**Matching a target ionisation energy among films that contain indium**

The question is which of 11 films that contain indium has an ionisation energy of 4.79 eV, to within 0.03 eV. We answer it with PBEsol calculations in VASP, one candidate at a time.

Earlier calculations report the mean nearest-neighbour distance of all candidates, and the table below summarises these values.

| candidate | crystal structure | film | mean nearest-neighbour distance (Å) |
|---|---|---|---|
| In3As2N(11-20) | P3m1 | 8.1 Å | 2.37 |
| LiInO2(11-20) | R-3m | 6.4 Å | 1.99 |
| Ga2InSb3(11-20) | P3m1 | 4.4 Å | 2.64 |
| AlIn2N3(010) | Imm2 | 15.2 Å | 1.97 |
| InGaZnO4(11-20) | R3m | 5.0 Å | 1.94 |
| In5As4P(11-20) | R3m | 4.3 Å | 2.56 |
| InAs(11-20) | wurtzite | 8.6 Å | 2.61 |
| AlGa2InSb4(11-20) | P3m1 | 11.0 Å | 2.66 |
| AlIn2Cu3O6(100) | C2/m | 5.1 Å | 1.90 |
| InAlN2(010) | Pna2_1 | 10.0 Å | 1.92 |
| AlIn2SbP2(100) | Imm2 | 6.3 Å | 2.51 |

Earlier results for films that contain indium show that those with a larger mean nearest-neighbour distance mostly have a lower ionisation energy, and this trend guides the choice among the candidates. The first candidate, InAs(11-20), gives 5.12 eV. To bring the value down, we select AlGa2InSb4(11-20), whose mean nearest-neighbour distance of 2.66 Å is larger, and obtain 4.77 eV. With this result, the search finds the crystal that matches the target of 4.79 eV.